Target minimum direct gap: 1.46 eV, within 0.04 eV. Candidates: 8 sheets that contain bismuth. Calculated one by one, PBEsol+D3(BJ), SIESTA.

The table lists the mean nearest-neighbour distance for each candidate. These values come from earlier calculations.

```
candidate           form  mean nearest-neighbour distance (Å)
Bi2S3       single layer                               2.7705
BiSbTe2Se       3 layers                               2.9740
LiBiBr2Cl2      2 layers                               2.6577
BiSbSe3     single layer                               2.8609
BiSbTe3     single layer                               3.0417
Bi3SbTe6    single layer                               3.0419
Bi2Te3          2 layers                               3.0808
Bi2Se3          2 layers                               2.8944
```

Earlier results on sheets that contain bismuth: as the mean nearest-neighbour distance rises, the minimum direct gap mostly falls. A larger mean nearest-neighbour distance usually means a smaller minimum direct gap. This guides which candidate to try.

Began with Bi3SbTe6, which gives 1.19 eV. Too low a result points to a smaller mean nearest-neighbour distance, and BiSbTe2Se, at 2.9740 Å, is calculated next, yielding 0.28 eV. BiSbTe2Se does not follow the rule. Other factors besides mean nearest-neighbour distance matter. Going on. Under target, so smaller mean nearest-neighbour distance next. Candidate Bi2S3, mean nearest-neighbour distance 2.7705 Å. Result: 1.46 eV. This is the one. We stop here.